Using PBEsol in VASP, the strain along [001] under uniaxial stress was adjusted from run to run to bring the transverse strain of BaAl4 (I4/mmm) to -0.22 %, within 0.05 %. The available settings are limited to -1.5, -0.75, +0.75 and +1.5 %.

At +1.5 %, the starting point, the result is -0.44 %.
It is known that a crystal that is stretched in one direction usually shrinks across it. As the value at this point was too low, +0.75 % was chosen next and returned -0.23 %.
This meets the target within the tolerance, and the search finished after two runs.